### Finding the strain along [001] under uniaxial stress that gives NiSi2 (fluorite) a chosen volume per atom

For NiSi2 (fluorite) I look for the strain along [001] under uniaxial stress at which the volume per atom comes to 13.526 Å³, within 0.005 Å³, using PBE calculations in CP2K. For this question I work with the settings 0, +1.2, +2.4 and +3.6 % only, because those are the ones at which a run can be done.

To start, I take 0 % and get 13.466 Å³. I have a value that is too low. Because stretching a crystal usually gives it more volume, the next setting to try is +2.4 %, and it yields 13.529 Å³. That is within the tolerance, so I stop here. Interpolated between the runs, the setting for exactly 13.526 Å³ comes to about +2.29 %.